The question here: at what strain along [100] under uniaxial stress does the effective hole mass of As2S3 (P-1) reach 1.395 mₑ, within 0.010 mₑ? We answer it with PBE+D3(BJ) calculations in GPAW. Keep in mind that the runs are limited to -2.25, -1.5, -0.75 and 0 %.

We start at 0 % and get 1.190 mₑ. We started at the edge of the range and landed too low. From here the search can only go one way, so we try −1.5 %. This gives 1.286 mₑ. Still short of the target, so we push on to −2.25 %, which gives 1.392 mₑ. That meets the target, so we stop after three runs.